Search log for SrZrN2 (R-3m): which biaxial strain in the (0001) plane gives a mean nearest-neighbour distance of 2.368 Å, with a tolerance of 0.002 Å? Each point is a PBEsol calculation in VASP 6.6.1. Only 0, +1.2, +2.4 and +3.6 % are available as settings for the runs.

At 0 %, the first calculation returns 2.353 Å. Result too low at this point. It is known that stretching a crystal usually moves its atoms apart. Following that, +1.2 % was tried and gave 2.367 Å. The result at +1.2 %, 2.367 Å, lies within the tolerance, so the search stops here after two runs.